**Finding the thickness of a film with (110) faces for a set band gap in GaAs (zinc blende)**

Here, rev-vdW-DF2 calculations in VASP locate the thickness of a film with (110) faces that gives GaAs (zinc blende) a band gap of 0.754 eV to within 0.030 eV. The crystal structures come from an earlier relaxation with a different method, PBEsol. Only the settings 4, 8, 12.1 and 16.1 Å are available for this search.

Starting at 4 Å, the calculation gives 1.431 eV. The first result, from a setting at the end of the range, lies above the target. The remaining settings all lie on one side, and the search picks 12.1 Å from them. This run returns 0.866 eV. The last step moved the right way but not far enough, so the next run goes further, to 16.1 Å. It gives 0.743 eV. This lies within the tolerance, so the search stops here.